Which of 9 crystals that contain calcium has a formation energy of −1.404 eV/atom, within 0.100 eV/atom? The formation energy is calculated for one candidate at a time with PBEsol in VASP 6.6.1. For each candidate, the volume per atom is already known from earlier calculations. The values follow.

```
candidate,structure,volume per atom (Å³)
CaMg2P2,P-3m1,21.2
SrCaN,P2/m,26.0
BaNaCa5LiN2,Amm2,30.1
CaLi2Ta2O7,I4/mmm,11.7
Sr2CaOsO6,Fm-3m,13.8
CaHfCd2Sn4,P4/mmm,23.2
CaTi2SnO6,Fm-3m,11.6
CaTi2S4,C2/m,19.5
CaGeN2,R-3m,17.3
```

In crystals that contain calcium, volume per atom and formation energy mostly rise together, according to earlier results. So a larger volume per atom points to a higher formation energy. This guides the choice.

The search starts with CaGeN2. The result is −0.269 eV/atom.

Since this exceeds the target, the search moves to a smaller volume per atom. CaTi2SnO6 has 11.6 Å³ and gives −2.764 eV/atom.

A linear estimate from the last two results gives a volume per atom of about 14.7 Å³. The nearest remaining candidate is Sr2CaOsO6, with 13.8 Å³. Its result is −2.304 eV/atom.

Nothing was found in three runs. By the search rule and the results so far, the volume per atom of the wanted crystal lies between 13.8 Å³ and 17.3 Å³. No candidate left to try falls there. The closest was Sr2CaOsO6's, −2.304 eV/atom.